## Searching among crystals that contain indium for a crystal with a chosen mean nearest-neighbour distance

Which of 11 crystals that contain indium has a mean nearest-neighbour distance of 2.596 Å, to within 0.030 Å? The mean nearest-neighbour distance is calculated for one candidate after another with PBEsol in VASP.

Each candidate comes with a known mean atomic mass, listed here.

| candidate | mean atomic mass (u) |
|---|---|
| In2CoNiBi2 (R3m) | 128 |
| Ga2InSb2As (P3m1) | 95 |
| GaInBAs3 (P3m1) | 70 |
| Al3In2As5 (R3m) | 69 |
| InAg (P4/mmm) | 111 |
| Nb3In (Pm-3n) | 98 |
| Y3Al2GaIn2N8 (Cm) | 46 |
| Sc5In2N7 (I-4m2) | 39 |
| ScGaIn2As4 (P3m1) | 81 |
| Nb6InSi (Pm-3) | 88 |
| Li3MgIn4 (P-4m2) | 63 |

Guiding the choice is a rule from earlier results for crystals that contain indium: a higher mean atomic mass mostly comes with a larger mean nearest-neighbour distance.

1. For the first candidate, GaInBAs3, the mean nearest-neighbour distance comes out at 2.299 Å.
2. The value lies below the target. A candidate with a higher mean atomic mass is needed. Nb3In, at 98 u, gives 2.707 Å.
3. Next, Nb6InSi is chosen, since its mean atomic mass of 88 u lies nearest to the 90 u given by a straight line through the last two results. It gives 2.583 Å.

Being within the tolerance, this crystal concludes the search.